## Worked example: which biaxial strain in the (0001) plane yields the wanted in-plane stress for BiSe (P-3m1)

Our target is an in-plane stress of 0.4 GPa for BiSe (P-3m1), with a tolerance of 0.1 GPa. The quantity to vary is the biaxial strain in the (0001) plane. Calculations are done with PBE+D3(BJ) in VASP. Only the settings -1, -0.5, +0.5 and +1 % are available for the calculations.

Start with a run at -1 %. This gives -0.8 GPa. The value so far is too low. We know that more stretching needs more tensile stress. This tells us which side to search. The next setting is -0.5 %, and it gives -0.4 GPa. From the last two points, a straight line predicts the target at roughly +0.50 %. We choose +0.5 %, which is closest. The result is 0.4 GPa. This is within the tolerance. The search ends here.

The table that follows repeats each run described above. The runs are given in the order in which they were made.

\begin{tabular}{lr}
\hline
strain (\%) & in-plane stress (GPa) \\
\hline
-1 & -0.8 \\
-0.5 & -0.4 \\
0.5 & 0.4 \\
\hline
\end{tabular}